We wish to determine the strain along [010] under uniaxial stress for which WP2 (C2/m) has a transverse strain of 0.354 %, allowing a tolerance of 0.030 %. Each trial is a calculation with PET-OMat-S, carried out in UPET. Calculations are available only at the following settings: -1.6, -0.8, +0.8 and +1.6 %.

At +1.6 %, the initial run gives -0.344 %. We know from physics that a crystal that is stretched in one direction usually shrinks across it. With the present value too low, the appropriate next setting is -0.8 %, and the calculation there gives 0.165 %. A linear estimate from the last two results places the target near -1.69 %. We therefore run at -1.6 %, the nearest setting available, and obtain 0.350 %. This value is close enough to 0.354 %, and the search is complete after three runs.